The aim of this search is to find which of 12 crystals that contain lead has a maximum zone-centre phonon frequency without LO shift of 229.70 cm⁻¹, within 30.00 cm⁻¹. The maximum zone-centre phonon frequency without LO shift is calculated with LDA in VASP for one candidate at a time.

The bulk modulus of each candidate, known from earlier calculations, is listed in the table below.

| candidate | bulk modulus (GPa) |
|---|---|
| AlCo2Pb2 (P-3m1) | 68.7 |
| YPb3 (Cu3Au type) | 61.9 |
| Ca2ZrPbO6 (P4/mmm) | 160.8 |
| SrHf2PbO6 (Fm-3m) | 191.3 |
| OsPb (P2_13) | 167.0 |
| SnPbBi2O6 (R3) | 83.4 |
| Pb2SeS (C2/m) | 62.2 |
| Pb3SeS2 (P-3m1) | 63.7 |
| Si2Pb3C (I-4m2) | 60.9 |
| BaHf2PbO6 (P4/mmm) | 190.1 |
| PbSe (rock salt) | 60.1 |
| Pb2SeS (R-3m) | 63.0 |

Earlier results for crystals that contain lead indicate that a higher bulk modulus mostly goes together with a higher maximum zone-centre phonon frequency without LO shift. The choice of candidates was based on this.

Starting with SnPbBi2O6, the calculated maximum zone-centre phonon frequency without LO shift is 562.03 cm⁻¹. This is too high, so a crystal with a lower bulk modulus is tried next: PbSe, whose bulk modulus is 60.1 GPa. It gives 64.66 cm⁻¹. A linear estimate from the two most recent results places the target near a bulk modulus of 67.8 GPa. Among the crystals left, AlCo2Pb2, with 68.7 GPa, is closest and yields 379.55 cm⁻¹. The last two results define a straight line that reaches the target at a bulk modulus of about 64.6 GPa. Of the candidates not yet calculated, Pb3SeS2 (63.7 GPa) is closest, and its result is 235.57 cm⁻¹. This crystal therefore meets the target of 229.70 cm⁻¹, and no further candidates need to be examined.